# A search among crystals of space group Pm for a given band gap

This section reports on a search among 13 crystals of space group Pm for one with a band gap of 0.87 eV, with a tolerance of 0.03 eV. Each candidate is calculated in turn with rVV10 in Quantum ESPRESSO 7.5. For all candidates the mean atomic mass is available in advance. The values are as follows.

```json
[
  {"candidate": "Ge3SnTe2Se2", "mean atomic mass (u)": 93.72},
  {"candidate": "Ge2Sn2TeSe2S", "mean atomic mass (u)": 87.54},
  {"candidate": "WMoO6", "mean atomic mass (u)": 46.97},
  {"candidate": "Cd3SnTe2Se2", "mean atomic mass (u)": 108.64},
  {"candidate": "Pb4TeSeS2", "mean atomic mass (u)": 137.44},
  {"candidate": "GeSnTeSe", "mean atomic mass (u)": 99.48},
  {"candidate": "In2Bi2Te5S", "mean atomic mass (u)": 131.77},
  {"candidate": "GeSnSeS", "mean atomic mass (u)": 75.59},
  {"candidate": "InBiTeS2", "mean atomic mass (u)": 103.10},
  {"candidate": "Pb4S3O", "mean atomic mass (u)": 117.62},
  {"candidate": "Ge4TeSeS2", "mean atomic mass (u)": 70.15},
  {"candidate": "Sn4TeSeS2", "mean atomic mass (u)": 93.19},
  {"candidate": "SnPb3Te2Se2", "mean atomic mass (u)": 144.18}
]
```

Earlier results for crystals of space group Pm show that those with a higher mean atomic mass mostly have a smaller band gap, and this guides the choice of candidates.

1. The search started from GeSnSeS, for which the calculated band gap is 0.65 eV.
2. The last result is too low, so a crystal with a lower mean atomic mass was taken next: Ge4TeSeS2, with a mean atomic mass of 70.15 u. It gave 0.72 eV.
3. Since the value falls short of the target, the next candidate was chosen with a lower mean atomic mass. This is WMoO6, at 46.97 u, and the result was 1.44 eV.

The search is complete, and it has not produced a match. Taking the results to date and the guiding rule into account, the mean atomic mass of the wanted crystal should be between 46.97 u and 70.15 u. The untried candidates do not include any with a value in that interval. The closest result obtained was 0.72 eV, for Ge4TeSeS2.